**Finding the strain along [100] under uniaxial stress that gives TlCu2Se2 (I4/mmm) a chosen density**

Calculations with PBEsol in GPAW 26.7.0 are used to find the strain along [100] under uniaxial stress at which TlCu2Se2 (I4/mmm) has a density of 8.09 g/cm³, to within 0.01 g/cm³. The choice is limited to -1.5, 0, +1.5 and +3 %, because runs were possible only at these settings.

Starting at 0 % gives a value of 8.05 g/cm³.

Up to this point the value was too low. It is known that stretching a crystal usually lowers its density, so the search moved to -1.5 % and obtained 8.09 g/cm³. This is within the tolerance, so the search ended after two runs.